## Screening crystals of space group Cm for a chosen formation energy

We search 12 crystals of space group Cm for a formation energy of -0.3438 eV/atom, within 0.0300 eV/atom, calculating one candidate after another with LDA in SIESTA 5.4.2.

The table shows the mean nearest-neighbour distance of every candidate, taken from earlier calculations.

```
candidate     mean nearest-neighbour distance (Å)
In4CoAg6Au                                   2.79
Ga4In4As3P5                                  2.43
Cd2Sn2SeS3                                   2.74
AlGa2InSbAs3                                 2.49
Y2C2IBr                                      2.20
Al2Ga4Se3S3                                  2.36
Ga5As3P2                                     2.38
Ga4BiSbAsP                                   2.46
ReWTe4                                       2.70
Hg4TeSe2S                                    2.60
InAuSn                                       2.79
Ga4As3P                                      2.40
```

The choice follows a trend seen for crystals of space group Cm. Earlier results show that a larger mean nearest-neighbour distance mostly comes with a higher formation energy.

1. We start with Al2Ga4Se3S3: -0.7477 eV/atom.
2. Since that is too low, we choose Hg4TeSe2S, with a larger mean nearest-neighbour distance of 2.60 Å, and obtain -0.2256 eV/atom.
3. A linear estimate through the last two points suggests a mean nearest-neighbour distance near 2.55 Å. AlGa2InSbAs3, with 2.49 Å, is the nearest candidate left, and it gives -0.2445 eV/atom.
4. Too high. We move to a smaller mean nearest-neighbour distance and take Ga4In4As3P5, with 2.43 Å, which gives -0.2656 eV/atom.
5. Above the target, so a smaller mean nearest-neighbour distance is next: Ga5As3P2 with 2.38 Å. Result: -0.3522 eV/atom.

This is the crystal we were after, found after five runs.